We wanted to find the biaxial strain in the (001) plane at which Nb2MnSi6 (C222) had a density of 5.29 g/cm³, give or take 0.02 g/cm³. For that we ran MACE-MPA-0 in MACE. Only the settings 0, +1, +2 and +3 % are admissible for the calculations.

Our first try was at 0 %, which came out at 5.47 g/cm³. Since stretching a crystal usually lowers its density, and our value was too high, we went to +2 % next. It came out at 5.32 g/cm³. Since the last step had not gone far enough, we went on past it to +3 %. That gave 5.24 g/cm³. No available setting gave a result within the tolerance of the target. The two neighbours +2 % and +3 % straddled 5.29 g/cm³, and +2 % was the closer of them, with 5.32 g/cm³. A straight line through both results crossed the target near +2.4 %.